Screening crystals of space group P2/m that contain tellurium by lattice parameter a

We calculate the lattice parameter a of 8 crystals of space group P2/m that contain tellurium one by one with LDA in VASP 6.6.1 until one reaches 6.89 Å within 0.08 Å. The table below lists the mean atomic mass of each candidate, which is already known.

| candidate | mean atomic mass (u) |
|---|---|
| Sb4Te3S3 | 97 |
| FeRuTe4 | 111 |
| Pb3TeSe2 | 151 |
| ReMoTe2C2 | 94 |
| BiSbTe3 | 143 |
| ScSbTe3 | 110 |
| Bi4Te3S3 | 131 |
| AsPTe3 | 98 |

Among crystals of space group P2/m that contain tellurium, a higher mean atomic mass mostly goes with a larger lattice parameter a, according to earlier results. The search uses this to pick candidates.

First we calculate ScSbTe3 and obtain 7.21 Å.

Too high. We therefore turn to AsPTe3, whose mean atomic mass is lower at 98 u, and obtain 6.86 Å.

The result identifies this crystal as the one sought, which completes the search.